The aim here is to find the biaxial strain in the (0001) plane at which HfSe2 (CdI2 type) attains a maximum zone-centre phonon frequency without LO shift of 231.83 cm⁻¹, to within 0.60 cm⁻¹. The answer comes from calculations with LDA, run in Quantum ESPRESSO 7.5. Within this study, a crystal can be computed at -3, -2, -1 and 0 % only.

The search begins at 0 %, where the result is 219.71 cm⁻¹.

Since the first run already used an extreme setting and its result came out too low, there was no choice about the direction of the next step. That step was -1 %, with a result of 224.75 cm⁻¹.

A straight line through the previous two results meets the target at approximately -2.4 %. Running at the nearest available setting, -2 %, gives 228.10 cm⁻¹.

A straight line through the last two runs reaches the target at about -3.1 %. The nearest available setting is -3 %, which gives 232.02 cm⁻¹.

With this result inside the tolerance, the search is complete after four runs.

The table below lists every run described above, in the order in which the runs were carried out.

\begin{tabular}{lr}
\hline
strain (\%) & max. phonon at Γ, no LO shift (cm⁻¹) \\
\hline
0 & 219.71 \\
-1 & 224.75 \\
-2 & 228.10 \\
-3 & 232.02 \\
\hline
\end{tabular}